The target was a volume per atom of 16.9 Å³, within 0.5 Å³, among 9 crystals that contain fluorine. Each candidate was calculated separately with PET-OMat-S in UPET. The candidates and their known values of mean atomic mass were as follows.

```
candidate                  mean atomic mass (u)
CoSnF6 (Fm-3m)                               36
RbCdF3 (cubic perovskite)                    51
Li2CrF6 (P4_2/mnm)                           20
CsCdIF2 (Pmmm)                               82
Rb4PdPtF12 (R-3m)                            48
CaMgF4 (P4/mmm)                              23
ScF3 (R-3c)                                  25
CsPbF3 (cubic perovskite)                    79
Cs4CdNi3F12 (R-3m)                           52
```

For crystals that contain fluorine, earlier results showed that the volume per atom was mostly larger where the mean atomic mass was higher. The search made use of this. The first candidate was CaMgF4, with a volume per atom of 12.2 Å³. The result fell short of the target, and RbCdF3, whose mean atomic mass was 51 u, was chosen for its higher mean atomic mass. It gave 18.3 Å³. Following a straight line through the two latest results, the target lay at a mean atomic mass of about 45 u. Rb4PdPtF12, at 48 u, was the nearest of those left and gave 18.9 Å³. Rb4PdPtF12 did not follow the expected trend. Its result lay further from the target, showing that more than the mean atomic mass mattered, and the search continued from there. A result that high called for a lower mean atomic mass. The next candidate, CoSnF6, with a mean atomic mass of 36 u, gave 16.5 Å³. With this result, the crystal that had been sought was found after four runs.